Target: volume per atom of 9.64 Å³ for TiN (rock salt), within 0.01 Å³. Setting to vary: strain along [001] under uniaxial stress. Calculations with PBE in Quantum ESPRESSO. We can compute at -2, -1, 0, +1 and +2 % and at no other settings.

First run at 0 %: 9.58 Å³. Value too low at this point. Stretching a crystal usually gives it more volume, so we try +2 % next. The run gives 9.70 Å³. From a straight line through the last two results: about +1.0 %. Nearest setting, +1 %, gives 9.64 Å³. This meets the target of 9.64 Å³. Done after three runs.

The runs above, listed in order:

\begin{tabular}{lr}
\hline
strain (\%) & volume per atom (Å³) \\
\hline
0 & 9.58 \\
2 & 9.70 \\
1 & 9.64 \\
\hline
\end{tabular}